# Searching crystals of space group I-42m that contain tellurium for a target elastic constant C12

To find a crystal with an elastic constant C12 of 25.91 GPa within 0.80 GPa among 11 crystals of space group I-42m that contain tellurium, candidates are calculated one after another with PBEsol in the unnamed code. The table below lists the mean nearest-neighbour distance of every candidate, taken from earlier calculations.

```
candidate,mean nearest-neighbour distance (Å)
Tl2HgSiTe4,2.809
CdAu2GeTe4,2.689
In2HgTe4,2.815
TlAgHg2Te4,2.776
Ca2AlAgTe4,2.748
CdAu2SnTe4,2.733
CdAu2SiTe4,2.631
ZnCu2GeTe4,2.556
Ag2HgSiTe4,2.628
NaMg2AlTe4,2.711
Cu2HgSiTe4,2.578
```

Within crystals of space group I-42m that contain tellurium, those with a larger mean nearest-neighbour distance have mostly shown a lower elastic constant C12 in earlier results, and the selection follows this rule. Calculation starts with CdAu2GeTe4, whose elastic constant C12 comes out at 46.72 GPa. The next candidate, In2HgTe4, has a larger mean nearest-neighbour distance of 2.815 Å, chosen because the last result was too high. Its result is 25.91 GPa. This crystal meets the target of 25.91 GPa, so the search ends after two runs.